Screening of crystals of space group P6_3/mmc that contain oxygen for a target minimum direct gap

This record covers a search among 16 crystals of space group P6_3/mmc that contain oxygen for a minimum direct gap of 3.632 eV within 0.100 eV. The minimum direct gap of each candidate was calculated individually, using HSE06 in VASP 6.6.1. The geometries used were taken from prior relaxations with PBE. The mean atomic mass of each candidate was already known and is listed below.

```
candidate	mean atomic mass (u)
AlInO3	38
YScO3	36
SrTiO3	37
GeO2	35
MgO	20
GaInO3	47
Na2O	21
AlAuO2	64
SnO2	50
SiO2	20
ScInO3	42
InCuO2	53
AlAgO2	42
GaCuO2	41
LiAlO2	16
YCuO2	46
```

The candidates were ordered using a trend found in earlier results for crystals of space group P6_3/mmc that contain oxygen: those with a higher mean atomic mass mostly had a smaller minimum direct gap. A first calculation for GaInO3 returned 3.143 eV. With the result too low, the search moved to a lower mean atomic mass: ScInO3 (42 u), which gave 3.701 eV. This crystal fulfilled the target, 3.632 eV, and the search ended after two runs.